Search over biaxial strain in the (001) plane for a set mean nearest-neighbour distance in CrWMo6N8 (Pm)

Aim: find the biaxial strain in the (001) plane at which CrWMo6N8 (Pm) has a mean nearest-neighbour distance of 2.1529 Å, within 0.0020 Å. The runs use PET-OMat-S in UPET 0.3.1. For reference, the available settings are -2, -1, 0, +1 and +2 %, and no others.

A first calculation at 0 % comes out at 2.1367 Å.

Current result too low. Physically, stretching a crystal usually moves its atoms apart. That points towards +2 %, which returns 2.1536 Å. This meets the target of 2.1529 Å to within the tolerance, and the search ends.